At what share of Ti replaced by Sn does TiSeS (single layer) have a mean nearest-neighbour distance of 2.557 Å, within 0.010 Å? Calculations with rev-vdW-DF2 in CP2K answer this. The data cover the settings 0, 33.3, 66.7 and 100 % and no others.

At 33.3 %, the starting point, the result is 2.513 Å. The result falls short of the target. To find the direction, a second run follows at 0 % and yields 2.466 Å.

Drawing a straight line through the two latest results puts the target near 64 %. At 66.7 %, the nearest setting, the result is 2.555 Å. With that, the result lies within the tolerance, and the search stops after three runs.